**Picking one of the crystals of space group I-4m2 that contain arsenic by its Young's modulus**

Which of 8 crystals of space group I-4m2 that contain arsenic has a Young's modulus of 63.5 GPa, within 2.0 GPa? We calculate the Young's modulus with PET-OMAD-S in UPET, one candidate at a time. Earlier calculations provide the mean nearest-neighbour distance of every candidate, as listed here.

| candidate | mean nearest-neighbour distance (Å) |
|---|---|
| Al3Sb2As | 2.5763 |
| Ga3Sb2As | 2.5638 |
| In3Sb2As | 2.7414 |
| Al3Ga2In2As7 | 2.4872 |
| GaIn4SbAs4 | 2.6147 |
| Ga3AsN2 | 2.0631 |
| Ga3SbAs2 | 2.4982 |
| Al5AsP4 | 2.3807 |

We can use what earlier results tell us about crystals of space group I-4m2 that contain arsenic. In these, the ones with a larger mean nearest-neighbour distance mostly have a lower Young's modulus, and this steers the search.

First up is Al3Sb2As. Its Young's modulus is 75.9 GPa.

That is too high, so next we take a crystal with a larger mean nearest-neighbour distance: GaIn4SbAs4, whose mean nearest-neighbour distance is 2.6147 Å. It gives 62.5 GPa.

This crystal matches the target of 63.5 GPa, so the search ends after two runs.